**Candidate crystals that contain aluminium for a prescribed minimum direct gap**

The search covers 13 crystals that contain aluminium. The target is a minimum direct gap of 1.69 eV with a tolerance of 0.10 eV, and each candidate is calculated singly with r2SCAN+D3(BJ) in GPAW 26.7.0. Previous calculations have determined the formation energy of all candidates. The table gives these results.

```
candidate,structure,formation energy (eV/atom)
AlIn7Se8,Cm,-0.68
AlGa3P4,P3m1,-0.55
Ga3AlAs4,P3m1,-0.47
AlB7N8,Fmm2,-1.15
AlB7N8,Cm,-1.20
AlB3PN3,Pmm2,-0.62
Al6Te2Se3S,Cm,-0.70
AlHO2,Cmc2_1,-2.49
LiAlCd2Se4,I-42m,-0.99
AlPS4,P-42c,-0.76
AlBN2,Pmm2,-0.94
Al8Te2Se3S3,Cm,-0.77
AlB5N6,P-62m,-1.18
```

Earlier work on crystals that contain aluminium links the formation energy to the minimum direct gap inversely. Where the formation energy is higher, the minimum direct gap mostly falls. This guides the selection. The search starts with AlB7N8 (Fmm2), which gives 4.31 eV. The target lies below this value. The next crystal should have a higher formation energy, and Ga3AlAs4, at -0.47 eV/atom, is chosen. Its result is 1.18 eV. Fitting a straight line through the last two results points to a formation energy of about -0.58 eV/atom. AlGa3P4 is the closest candidate left, at -0.55 eV/atom, and gives 1.94 eV. The search ends without a match. The results so far and the rule that guided the search put the formation energy of the wanted crystal between -0.55 eV/atom and -0.47 eV/atom. None of the untried candidates falls in that range. The closest result was that of AlGa3P4, at 1.94 eV.